### Looking among crystals that contain magnesium for a set effective electron mass

Which of 13 crystals that contain magnesium has an effective electron mass of 0.27 mₑ, to within 0.01 mₑ? The effective electron mass is calculated with PBE+D4 in CP2K, one candidate at a time. Earlier calculations give the band gap of each candidate, as listed below.

| candidate | structure | band gap (eV) |
|---|---|---|
| MgZn2CdO4 | Amm2 | 0.72 |
| Mg3CdSe2S2 | Cm | 2.23 |
| Mg4Zn3CdTe8 | R3m | 1.18 |
| MgZnSe2 | R3m | 1.54 |
| Mg5ZnO6 | Cmmm | 2.50 |
| RbKMg2F6 | Fm-3m | 6.83 |
| MgZn2Se2S | I-4m2 | 1.80 |
| MgZn2Se3 | I-4m2 | 1.59 |
| MgZnH4O4 | P2/m | 2.94 |
| MgZnSe2 | Cm | 1.71 |
| Mg2PCl | P-6m2 | 0.86 |
| Mg3Zn2O5 | C2/m | 2.28 |
| MgZn3CdTe5 | R3m | 0.92 |

Earlier results for crystals that contain magnesium show that those with a larger band gap mostly have a larger effective electron mass. This guides the choice here, though the rule is drawn from crystals that contain magnesium only.

First candidate: Mg5ZnO6. It gives 0.30 mₑ. Above the target, so the search moves to a smaller band gap. Mg3Zn2O5, with 2.28 eV, gives 0.27 mₑ. The crystal matches the target of 0.27 mₑ, so no further crystals need checking.